Question: which pressure gives LiAlO2 (R-3m) a volume per atom of 7.49 Å³, within 0.03 Å³? It is answered by runs with r2SCAN+D3(BJ) in GPAW 26.7.0. Only the following settings are available: 0, 3, 6 and 12 GPa.

The first run, at 0 GPa, gives 8.00 Å³.

Next step: 6 GPa, chosen because the value is too high and pressure lowers the volume per atom. This run gives 7.71 Å³.

By a linear estimate from the last two runs, the target lies near 10.6 GPa. The closest setting available, 12 GPa, gives 7.47 Å³.

Here the result meets the target of 7.49 Å³ within the tolerance, and the search is finished.